For ScIn3N4 (Pm-3m), the strain along [111] under uniaxial stress is sought at which the transverse strain comes to 0.519 %, within 0.050 %. Each run is a calculation with PET-MAD-S 1.6 in UPET 0.3.1. The set of settings at which calculations were possible is limited to -2.4, -1.2, +1.2 and +2.4 %.

At +1.2 %, the initial run yields -0.239 %. The search has so far produced a value that is too low. As a crystal that is stretched in one direction usually shrinks across it, the next run is made at -1.2 %, which returns 0.251 %.

A linear estimate from the last two runs places the target near -2.5 %. The closest setting that can be used is -2.4 %, and there the value is 0.526 %. This lies within the tolerance around the target of 0.519 %, and the search ends after three runs.